Among 13 antimony-doped crystals, we look for one with a substitution energy of 6.2 eV within 0.2 eV. PBEsol calculations in the unnamed code handle one candidate after the other.

Earlier calculations give the change in volume per atom of each candidate, listed below.

| candidate | crystal structure | defect | change in volume (%) |
|---|---|---|---|
| Ga2S3 | Cc | Sb-doped, cell of 40 atoms | 1.814 |
| TaWN2 | Pmm2 | Sb-doped, cell of 32 atoms | 2.348 |
| IrSn2 | fluorite | Sb-doped, cell of 24 atoms | 0.244 |
| NbMoN2 | P-6m2 | Sb-doped, cell of 36 atoms | 2.344 |
| MgSiN2 | Pna2_1 | Sb-doped, cell of 32 atoms | 3.468 |
| Sr5TeSe4 | I4/m | Sb-doped, cell of 40 atoms | 1.130 |
| Si4Ge | R-3m | Sb-doped, cell of 40 atoms | 1.169 |
| Al2Ga3As5 | R3m | Sb-doped, cell of 40 atoms | 1.231 |
| HfSi2 | Cmcm | Sb-doped, cell of 30 atoms | 2.073 |
| FeGe2 | I4/mcm | Sb-doped, cell of 24 atoms | 2.167 |
| Cd5HgS6 | P3m1 | Sb-doped, cell of 36 atoms | 1.746 |
| In4Te3 | R-3m | Sb-doped, cell of 28 atoms | 0.825 |
| Zn3CdAg3Sn | Pmm2 | Sb-doped, cell of 32 atoms | 0.539 |

This trend holds for antimony-doped crystals in earlier results: as the change in volume per atom gets larger, the substitution energy mostly gets higher. It guides which candidate comes next. First, we calculate Sb-doped Zn3CdAg3Sn and obtain 0.3 eV. Since the value is too low, we move to a larger change in volume per atom and calculate Sb-doped MgSiN2 (3.468 %), which yields 6.1 eV. The result falls within the tolerance of the target, so this crystal is the one sought, found after two runs.